**Determination of the share of Ni replaced by Pt at which NiSiGe (P4/mmm) attains a specified lattice parameter c**

This record addresses the following question: at which share of Ni replaced by Pt does the lattice parameter c of NiSiGe (P4/mmm) reach 11.590 Å, within 0.009 Å? The answer is determined by calculations with PBEsol in the unnamed code. The search is restricted to the computed settings, namely 0, 25, 62.5, 75 and 100 %.

The run at 0 %, the first of the series, gives 11.099 Å. A value that is too low at the outermost setting leaves only one direction open. This was the outcome of the first run, and the search continued with 62.5 %, which gave 11.571 Å. The last step moved in the right direction but not far enough. The next run, at 100 %, gives 11.657 Å. From the last two points, a linear estimate puts the target at roughly 71 %. The nearest setting is 75 %, where the result is 11.594 Å. With this result the target of 11.590 Å is met within the tolerance, and the search ends.

A complete list of the runs described above follows, arranged in the order of execution.

| share replaced (%) | c (Å) |
|---|---|
| 0 | 11.099 |
| 62.5 | 11.571 |
| 100 | 11.657 |
| 75 | 11.594 |